My aim in this section is to find the biaxial strain in the (001) plane at which Fe2Pd3Pt3 (P4mm) attains a volume per atom of 14.39 Å³, to within 0.01 Å³. The calculations were done with PBEsol, using VASP 6.6.1. Calculations are available only at the following settings: 0, +0.8, +1.6 and +2.4 %.

At 0 %, the starting point, the result is 14.15 Å³. It is known that stretching a crystal usually gives it more volume. With the current value too low, this points me towards +0.8 %, where the result is 14.24 Å³. A linear estimate from the last two results places the target near +2.13 %. I therefore ran at +2.4 %, the closest setting available, which gives 14.39 Å³. This meets the target of 14.39 Å³ within the tolerance, which concludes the search.